## Looking through crystals that contain magnesium for a target minimum direct gap

Finding which of the 12 crystals that contain magnesium has a minimum direct gap of 1.46 eV, within 0.10 eV, meant calculating the candidates one after the other, which I did with PBE in GPAW.

For each candidate, the volume per atom is known from earlier calculations. Here they are:

```
candidate	structure	volume per atom (Å³)
MgPb2SeS2	Imm2	25.16
Mg2ZrTiO6	Amm2	13.86
NaMgAs	P4/nmm	23.39
MgZnSe2	P6_3mc	25.20
MgCd3S4	Amm2	25.15
CaMg2BiP	P3m1	26.02
LiMgAlF6	P312	10.34
Y2MgP2Br2	R3m	29.13
Mg2Ti3O8	C2/m	11.14
NaLaMgMoO6	F-43m	12.20
MgSiN2	Pna2_1	10.90
Ba3Mg2ZnB3O9F3	R3	13.96
```

For crystals that contain magnesium, earlier results show the volume per atom and minimum direct gap mostly move in opposite directions: where the volume per atom is larger, the minimum direct gap is mostly smaller. That guided the choice.

1. For MgPb2SeS2, the first one I calculated, the result was 1.11 eV.
2. Being too low, the result pointed to a crystal with a smaller volume per atom. That was MgCd3S4, at 25.15 Å³, with a result of 1.46 eV.

That matches 1.46 eV, so this crystal is the one the search was after.